At which strain along [110] under uniaxial stress does the volume per atom of Rh (fcc) reach 14.25 Å³, within 0.01 Å³? Calculations with GFN1-xTB in tblite 0.8.0 answer this. Only the values -1, 0, +1 and +2 % can be sampled in the calculations.

The starting point is +2 %. It gives 14.36 Å³.

The value so far is too high. We know that stretching a crystal usually gives it more volume. The next run therefore used +1 %. It gave 14.31 Å³.

A straight line through the last two runs reaches the target at about -0.2 %. The nearest available setting is 0 %, which gives 14.25 Å³.

This result lies close enough to the target of 14.25 Å³. The search stops after three runs.